Finding the biaxial strain in the (0001) plane that gives MnFeCo3Ni3 (R-3m) a chosen maximum atomic spin moment

For MnFeCo3Ni3 (R-3m), the maximum atomic spin moment should reach 2.762 μB, within 0.004 μB. The task is to find the biaxial strain in the (0001) plane at which this happens. Each run is a PBEsol calculation in VASP 6.6.1. Results can be computed for -1.5, -0.75, 0, +0.75 and +1.5 %, but not for any other setting.

The first calculation is at 0 %. The result is 2.723 μB. The result is below the target. With only one run, the direction is not yet known. A second run at +1.5 % gives 2.762 μB. This result is within the tolerance of the target. The search ends here.